Calculations at the PBEsol level in the unnamed code were used to locate the uniaxial strain along x at which ZnGeP2 (chalcopyrite) attains a pressure of 2.03 GPa, to within 0.10 GPa. Runs can be carried out only at -3, -2.25, -1.5 and -0.75 %, with no intermediate settings.

The first run, at -1.5 %, gives 1.30 GPa.
It is known that stretching a crystal lowers the pressure in it. As the value reached so far is too low, the search moves to the side this points to, where -3 % gives 2.70 GPa.
The linear estimate based on the last two runs is about -2.28 %, and the closest setting that can be used, -2.25 %, gives 1.98 GPa.
The value is within the tolerance, which ends the search.

A full record of these runs, arranged in the order in which they were performed, is given in the table that follows.

| strain (%) | pressure (GPa) |
|---|---|
| -1.5 | 1.30 |
| -3 | 2.70 |
| -2.25 | 1.98 |